### SnTeSe (single layer): tuning the mean nearest-neighbour distance through the biaxial strain in its plane

Calculations with LDA in CP2K 2026.2 are used to find a biaxial strain in its plane for SnTeSe (single layer). At that setting, the mean nearest-neighbour distance should equal 2.791 Å within 0.002 Å. Runs are possible at 0, +1.2, +2.4 and +3.6 %, and at no other setting.

At +3.6 %, the starting point, the value is 2.819 Å.

The current value is too high. We recall that stretching a crystal usually moves its atoms apart. This points to +1.2 % as the next setting, and the calculation gives 2.792 Å.

That value falls within the tolerance, and the search stops here.